### Finding a crystal with a given transverse speed of sound among crystals of three elements

This search asks which of 13 crystals of three elements reaches a transverse speed of sound of 1.213 km/s, within 0.100 km/s. We use MACE-MPA-0+D3(BJ) in MACE 0.3.16 and calculate one candidate at a time.

To guide the search, we can use the mean atomic mass of each candidate, which is already known and given in the table.

| candidate | structure | mean atomic mass (u) |
|---|---|---|
| ZrPtSn | half-Heusler | 135.0 |
| ScGa2N3 | Imm2 | 37.7 |
| ZrNiGe | half-Heusler | 74.2 |
| ScInO3 | R-3 | 41.6 |
| HgCdSe2 | Cm | 117.7 |
| Mg3Zn4O7 | Imm2 | 31.9 |
| Zn3Cd5S8 | Cm | 63.4 |
| SiGeO4 | Cmmm | 27.5 |
| Al5InP6 | P31m | 36.3 |
| Mg2SO4 | P2/c | 20.7 |
| ZnHgSe2 | R3m | 106.0 |
| CuAgS | Cmcm | 67.8 |
| NbAsO4 | P-1 | 38.6 |

A useful guide here comes from earlier results for crystals of three elements. In these, a higher mean atomic mass is mostly found together with a lower transverse speed of sound, and we chose candidates accordingly. Our first choice is ScGa2N3, with a calculated transverse speed of sound of 3.562 km/s. This is too high, so we next take a crystal with a higher mean atomic mass: ZnHgSe2, whose mean atomic mass is 106.0 u. It gives 1.504 km/s. From a linear estimate based on the last two results, a mean atomic mass of about 115.7 u should reach the target. The best match left is HgCdSe2, at 117.7 u, which gives 1.258 km/s. This crystal fulfils the target of 1.213 km/s. It is the one we were looking for, found after three runs.